Finding a crystal with a given ionisation energy among films with (100) faces

We have 10 films with (100) faces. We want one with an ionisation energy of 6.1 eV, give or take 0.1 eV. Each candidate is calculated separately with r2SCAN in the unnamed code. We already know the band gap for every candidate from earlier calculations. Here they are.

```
candidate      crystal structure    film  band gap (eV)
ZnO(100)                P4_2/mnm  11.0 Å          1.405
Ca2PtO4(100)                Pbam   8.6 Å          0.627
AlGaO3(100)                 C2/m   6.0 Å          4.024
V2O5(100)                   Pmmn   8.8 Å          1.833
Pb7Se2S5(100)               C2/m   8.2 Å          1.405
GaInO3(100)                 C2/m  19.1 Å          2.424
Sn2Te5(100)                 C2/m   5.8 Å          1.194
Ba2CdAs2(100)             Cmc2_1   9.1 Å          0.832
Na3BiO4(100)               I-42m   5.2 Å          2.211
In3AsP2(100)                Imm2   4.2 Å          2.014
```

The band gap is a good guide here. For films with (100) faces, earlier results show that a larger band gap mostly means a higher ionisation energy. We choose candidates with this in mind.

The search starts at Ba2CdAs2(100). There the ionisation energy is 3.4 eV. The result is below what we want. We turn to GaInO3(100), which has a larger band gap of 2.424 eV. Its calculation gives 6.9 eV. A straight line through the last two results puts the target at a band gap of about 2.060 eV. Of the remaining candidates, In3AsP2(100) comes nearest (2.014 eV), and it gives 5.5 eV. A linear estimate from the last two results places the target near a band gap of 2.190 eV. The closest remaining candidate is Na3BiO4(100), at 2.211 eV, giving 6.1 eV. This crystal is the one we wanted. The search ends after four runs.